Search over biaxial strain in the (0001) plane for the density of ZrSnSe2S2 (P3m1)

Target for ZrSnSe2S2 (P3m1): density of 4.77 g/cm³, tolerance 0.02 g/cm³. The setting varied is biaxial strain in the (0001) plane. Calculations use PET-MAD-S 1.6+D3(BJ) in UPET 0.3.1. Runs are possible only at -2.4, -1.2, 0, +1.2 and +2.4 %.

First run at 0 % gives 4.92 g/cm³. As stretching a crystal usually lowers its density, a value that is too high calls for a step toward +2.4 %. That run gives 4.77 g/cm³. This result is close enough to 4.77 g/cm³, and the search ends.